For Zr2Pb2N3F3 (Pmmm), I look for the pressure at which the lattice parameter a comes to 4.0028 Å, within 0.0090 Å, using PBEsol in SIESTA. Keep in mind that the setup allows 0, 5, 10 and 15 GPa and nothing else.

The first run, at 0 GPa, gives 4.0742 Å.

The value so far is too high. Since pressure usually shortens the lattice parameters, I move to 5 GPa, which gives 4.0067 Å.

That is within the tolerance, and the search stops here.